Finding the biaxial strain in the (001) plane at which CdTe (zinc blende) has a given minimum direct gap

The task is to find the biaxial strain in the (001) plane at which CdTe (zinc blende) has a minimum direct gap of 0.27 eV. A deviation of 0.01 eV is allowed. Each run is a calculation with PBEsol+SOC, done in Elk. The structures used here come from an earlier relaxation with PBEsol. Calculations are available only at 0, +1, +2 and +3 %.

The first setting is 0 %. The value there is 0.36 eV.

The first run used a setting at one end of the range, and its value is too high. Only settings on one side remain. The next run uses +1 %. It gives 0.32 eV.

A linear estimate from the last two runs gives about +2.3 %. The nearest available setting is +2 %. There we get 0.27 eV.

This meets the target of 0.27 eV within the tolerance. The search took three runs.